Here is how I found the biaxial strain in the (0001) plane at which TaNbAg2O6 (R3) has a density of 7.37 g/cm³, to within 0.02 g/cm³. All runs were done with PBE in SIESTA. Runs are possible only at 0, +1.5, +3 and +4.5 %, so that is the set of settings to choose from.

I started at 0 % and got 7.75 g/cm³. The value so far was too high, and since stretching a crystal usually lowers its density, the next setting had to lie on the side that corrects this. I chose +1.5 %, which gave 7.62 g/cm³. A straight line through the last two runs reaches the target at about +4.4 %, and the nearest setting available is +4.5 %, which gave 7.37 g/cm³. Since this lies within the tolerance, the search was complete after three runs.